The question is at which biaxial strain in the (001) plane the density of SnS (Pnma) reaches 4.84 g/cm³, within 0.01 g/cm³. We answer it with r2SCAN calculations in the unnamed code. Each run must use one of the settings -3, -1.5, 0, +1.5 and +3 %. Other settings are not available.

We begin with 0 %, which yields 4.89 g/cm³. Known from physics: stretching a crystal usually lowers its density. With the current value too high, the search moves to +3 % and obtains 4.79 g/cm³. From a linear estimate through the two most recent runs, the target should lie at about +1.5 %. The next run is at +1.5 %, the nearest available setting, and gives 4.84 g/cm³. That is close enough to the target, and no further run is needed.